This section asks which strain along [100] under uniaxial stress gives SnPb3Se2S2 (Pmmm) a volume per atom of 28.150 Å³, within 0.020 Å³. Each run is a PBE calculation in CP2K 2026.2. We can run calculations at -3, -2, -1 and 0 %, and at no other settings.

A first calculation at −3 % yields 27.801 Å³.

It is well established that stretching a crystal usually gives it more volume. With the current value too low, the sensible next choice is −2 %, and it yields 27.922 Å³.

A linear estimate from the last two results puts the target near −0.1 %. We therefore run at 0 %, the closest available setting, and obtain 28.157 Å³.

Since this lies within the tolerance, no further runs are needed.